The minimum optical phonon frequency of MgIn2 (I4/mmm) is to reach 59 cm⁻¹, within 1 cm⁻¹, by choice of the strain along [110] under uniaxial stress. Runs use vdW-DF-cx in SIESTA 5.4.2. The settings open to calculation are 0, +1.5, +3 and +4.5 %, and no others.

Starting at +3 % gives 43 cm⁻¹. This is too low, and one run does not show which way to go. A second run at +1.5 % gives 47 cm⁻¹. Going further, to 0 %, gives 59 cm⁻¹. This meets the target within the tolerance. The search ends after three runs.

For reference, the complete sequence of runs is tabulated below.

| strain (%) | min. optical phonon at Γ (cm⁻¹) |
|---|---|
| 3 | 43 |
| 1.5 | 47 |
| 0 | 59 |